Which of 13 crystals of space group C222 has a longitudinal speed of sound of 4.30 km/s, within 0.20 km/s? To find out, we calculate the longitudinal speed of sound with SevenNet-0 in SevenNet, one candidate at a time.

The following table gives, for each candidate, the volume per atom found in earlier calculations.

```
candidate     volume per atom (Å³)
AlIn3Au2Sb6                  33.57
AlIn3Tl2Sb6                  36.42
Al6P5N                       18.64
Ga6P5N                       19.29
AlGa2As3                     23.69
Zr2HfSiO8                    13.13
ZnCd3HgTe4Se                 33.72
In6AsP5                      26.79
HfTa2Si6                     15.10
CoAuSn8                      24.60
In6P5N                       24.35
Fe5Ni3                       11.37
CuAuSn8                      25.46
```

For crystals of space group C222, earlier results show that the volume per atom and the longitudinal speed of sound mostly move in opposite directions, so that a larger volume per atom goes with a lower longitudinal speed of sound. We used this trend to pick the next candidate.

1. First we calculate HfTa2Si6, which gives 5.25 km/s.
2. That lies above the target, so we move to Ga6P5N, which has a larger volume per atom of 19.29 Å³. The calculation gives 5.15 km/s.
3. That is too high. The next candidate should have a larger volume per atom, so we choose AlGa2As3, with 23.69 Å³, and obtain 4.67 km/s.
4. From a linear estimate based on the last two results, a volume per atom of about 27.08 Å³ should reach the target. The best match left is In6AsP5, at 26.79 Å³, which gives 4.42 km/s.

With this result the crystal meets the requirement, and the search stops.